The share of Ba replaced by Sr is adjusted until the density of BaTiO3 (R3m) lies within 0.040 g/cm³ of 5.200 g/cm³. Each run uses PBE as implemented in VASP. Only the settings 0, 33.3, 66.7 and 100 % are accessible in the calculations.

The search begins at 100 %, which gives 4.939 g/cm³.

The first run was made at an extreme setting. Its result was too low. This left only the settings on one side as candidates. The next choice was 33.3 %, which gave 5.483 g/cm³.

A linear estimate puts the target at roughly 68 %. The nearest setting, 66.7 %, gives 5.224 g/cm³.

With this result, the target of 5.200 g/cm³ is met within the tolerance. The search is complete.

The table below lists every run described above, in the order in which it was made.

| share replaced (%) | density (g/cm³) |
|---|---|
| 100 | 4.939 |
| 33.3 | 5.483 |
| 66.7 | 5.224 |